The goal is a band gap of 1.22 eV for In2ICl (Amm2), within 0.01 eV. We change the biaxial strain in the (001) plane and calculate the band gap with rVV10, using the unnamed plane-wave code. The available settings are 0, +1.2, +2.4 and +3.6 %. No other values can be used.

We start at 0 %. The result is 1.03 eV. The first run used the setting at one end of the range, and its value is too low. Only settings on one side are left. The next run uses +1.2 %. It gives 1.08 eV.

A straight line through the last two runs reaches the target at about +4.6 %. The nearest available setting is +3.6 %. It gives 1.22 eV. The result is within the tolerance. The search is done.